Finding the strain along [001] under uniaxial stress that gives Ta2Nb4AsP5 (Imm2) the volume per atom we want

So, for Ta2Nb4AsP5 (Imm2): which strain along [001] under uniaxial stress brings its volume per atom to 16.03 Å³, to within 0.01 Å³? We'll work it out with PET-MAD-S 1.6+D3(BJ), using UPET. We can only run it at 0, +1, +2 and +3 %, so those are the settings to pick from.

Starting at 0 %, we get 15.88 Å³.

The value so far is too low, and we know that stretching a crystal usually gives it more volume. That points us to +1 %, which gives 15.96 Å³.

From a straight line through the last two runs, the target should be around +1.9 %. We run at +2 %, the nearest available setting, and get 16.03 Å³.

That lands inside the tolerance around the target of 16.03 Å³, so we stop.